At which biaxial strain in the (001) plane does the in-plane stress of SrO (rock salt) reach 1.341 GPa, within 0.300 GPa? PET-OMat-S calculations in UPET 0.3.1 answer this. Calculations are available only at -1.6, -0.8, +0.8 and +1.6 %.

The search begins at +1.6 % with a result of 2.538 GPa. The last result is too high. As more stretching needs more tensile stress, the next candidate is -0.8 %, whose run gives -1.515 GPa.

A linear estimate through the last two points gives about +0.89 %, so the next run is at +0.8 %. It yields 1.335 GPa. This value is close enough to 1.341 GPa, so no further runs are needed. Total: three runs.